We searched for the isotropic strain that brought the pressure of VN (P-6m2) to -15.6 GPa, within 0.9 GPa, using PBEsol calculations in the unnamed plane-wave code. Runs could be carried out only at -5.25, -0.54, +1.29 and +1.79 %.

Starting at -5.25 %, the calculation returned 83.2 GPa.
Because compressing the lattice raises the pressure, a value that was too high pointed towards +1.29 %. The run at +1.29 % gave -12.9 GPa.
Going further in the same direction, we ran the calculation at +1.79 % and obtained -17.3 GPa.
The results for +1.29 % and +1.79 % lay on opposite sides of -15.6 GPa, and these two settings are next to each other in the list, so no further setting was left to try. Neither result was within the tolerance. The closest was +1.79 %, giving -17.3 GPa, and a straight-line estimate between them came to about +1.60 %.